Screening of crystals that contain germanium by static permittivity

From a set of 9 crystals that contain germanium, a crystal with a static permittivity of 20.33, allowing a deviation of 0.40, is to be found. Each candidate is calculated individually in VASP at the LDA level.

The band gap of each candidate, known from earlier calculations, is listed below.

```
candidate     structure  band gap (eV)
TiPtGe     half-Heusler          0.875
MgZnGe2O6            R3          3.183
Si2GeN4             R3m          2.563
GeS2              I-42d          2.079
Mg2SiGeO6            R3          4.937
ZrGe3O8            P2/m          1.474
HfPtGe     half-Heusler          1.223
SiGeSnN4         P2_1/m          1.884
HfSi4GeN8           R3m          1.457
```

Candidates are selected using a trend found in earlier results for crystals that contain germanium: those with a larger band gap mostly have a lower static permittivity. As the first candidate, SiGeSnN4 is calculated, and its static permittivity comes out as 10.70. This result is below the target, so a crystal with a smaller band gap is taken next: HfPtGe, whose band gap is 1.223 eV. It gives 19.92. A smaller band gap is sought in the next candidate because the last result lies below the target. This leads to TiPtGe, with 0.875 eV, which gives 23.82. The search was ended at this stage. According to the guiding rule and the values computed so far, a band gap between 0.875 eV and 1.223 eV would be required. None of the untried candidates has a band gap in that range. The closest value, 19.92, was obtained for HfPtGe.